Among 10 crystals that contain tungsten, one with a volume per atom within 0.20 Å³ of 13.97 Å³ is sought. Calculations with PBEsol in VASP 6.6.1 are run for one candidate at a time. The mean atomic mass is already known for every candidate and is listed below.

```
candidate   structure  mean atomic mass (u)
InW         CsCl type                   149
TaWMo2P4         P3m1                    85
VW2MoO10           Cm                    48
TaWSi4         P4/nmm                    80
Co3W       Cu3Au type                    90
NbWSi4         P2_1/m                    65
Co5W             Pmmm                    80
TiWO4            Pmmm                    49
Ti3V2WSi2          Pm                    61
NbWMo2           C2/m                   117
```

Within crystals that contain tungsten, earlier results point to a larger volume per atom for those with a higher mean atomic mass, in most cases. This serves as a guide in the search.

The search begins with VW2MoO10, which gives 12.79 Å³.

Too low. The search turns to NbWSi4, whose mean atomic mass of 65 u is higher, and finds 13.89 Å³.

This crystal is the one that was looked for, found after two runs.